The question is at which pressure the density of W (bcc) reaches 19.8 g/cm³, within 0.1 g/cm³. I answered it with PET-OMat-S calculations in UPET. Runs are restricted to the following settings: 0, 5, 10 and 15 GPa.

At 0 GPa, the first calculation gives 18.9 g/cm³. So far the value is too low. The next setting follows from the fact that pressure raises the density, which points to 5 GPa. Its result is 19.2 g/cm³. A linear estimate from the last two points puts the target near 15.0 GPa. The closest setting that can be run is 15 GPa, and it gives 19.8 g/cm³. That meets the target within the tolerance, and the search ends there.

The table below lists every run from the steps above in chronological order.

| pressure (GPa) | density (g/cm³) |
|---|---|
| 0 | 18.9 |
| 5 | 19.2 |
| 15 | 19.8 |